Out of 13 films with (100) faces, the goal is one with an ionisation energy of 5.100 eV, within 0.100 eV. Candidates are calculated one after another with PBEsol in GPAW.

The band gap of every candidate is available from previous calculations, listed below.

```
candidate          crystal structure    film  band gap (eV)
AlGaAg2As2I2(100)                 C2  15.3 Å          0.555
WO3(100)                      P4/ncc  13.2 Å          1.059
Ba2ZrS4(100)                  I4/mmm   4.9 Å          1.732
Zr4As4C(100)                  I4/mmm   9.3 Å          0.281
MgZnO2(100)                   Pmn2_1   4.9 Å          2.248
Al3Sb2P(100)                  Cmc2_1  12.5 Å          1.169
Al3In2As5(100)                  Imm2   6.2 Å          0.352
TiGeO4(100)                     Imm2   5.6 Å          3.760
Ga3Sb2As(100)                  I-4m2   8.4 Å          0.449
ZrSiO4(100)                    I-4m2   5.6 Å          3.195
MgGeN2(100)                   Pna2_1  11.0 Å          1.412
Zn2CdSeS2(100)                  Imm2   5.9 Å          1.872
Al5As3P2(100)                   Imm2   5.9 Å          0.227
```

For films with (100) faces, previous results suggest that the band gap and the ionisation energy tend to rise together. So a candidate with a larger band gap is likely to have a higher ionisation energy as well.

I started with TiGeO4(100), which gives 7.910 eV.

We are above the target, so I chose Al3Sb2P(100), which has a smaller band gap (1.169 eV). The calculation gives 5.170 eV.

So this crystal is the one, found after two runs.